For HgPSe3 (C2/m), we search for the biaxial strain in the (001) plane that gives a mean nearest-neighbour distance of 2.315 Å within 0.001 Å. The runs use PET-MAD-S 1.6+D3(BJ) in UPET. Calculations are available only at -1, 0, +1 and +2 %.

We start at 0 %. This gives 2.311 Å.

So far the value is too low. The next setting is +1 %, chosen because stretching a crystal usually moves its atoms apart. It gives 2.315 Å.

The result lies within the tolerance. The search ends after two runs.